Screening films that contain aluminium by band gap

The question is which of 11 films that contain aluminium has a band gap of 2.6 eV, within 0.1 eV. The band gap is calculated with PBEsol in the unnamed code, one candidate at a time.

The mean nearest-neighbour distance for each candidate, from earlier calculations:

```
candidate,crystal structure,film,mean nearest-neighbour distance (Å)
TiAl2W3C2(11-20),P3m1,6.0 Å,2.20
Al2SbP(11-20),P3m1,18.4 Å,2.43
AlAuAsBr(010),Cc,18.2 Å,2.43
Al2Ru(100),Fddd,3.5 Å,2.36
ScAlIn2N4(010),Cm,6.8 Å,1.95
AlIn4As2P3(11-20),R3m,6.2 Å,2.50
AlGaO3(010),Cc,8.4 Å,1.73
AlN(10-10),wurtzite,8.1 Å,1.82
AlCoAgPt(110),F-43m,4.3 Å,2.54
AlP(110),zinc blende,3.9 Å,2.29
TiAl4Mo(001),C2/m,18.1 Å,2.64
```

In earlier results for films that contain aluminium, the band gap was mostly smaller where the mean nearest-neighbour distance was larger. I took this as the guide for the search. First candidate: ScAlIn2N4(010), giving 1.4 eV. Below the target. AlGaO3(010) has a smaller mean nearest-neighbour distance, 1.73 Å, and gives 3.1 eV. A straight line through the last two results puts the target at a mean nearest-neighbour distance of about 1.79 Å. Of those left, AlN(10-10) comes nearest (1.82 Å), and it gives 2.6 eV. So this crystal is the one that was wanted, and no further candidates need to be checked.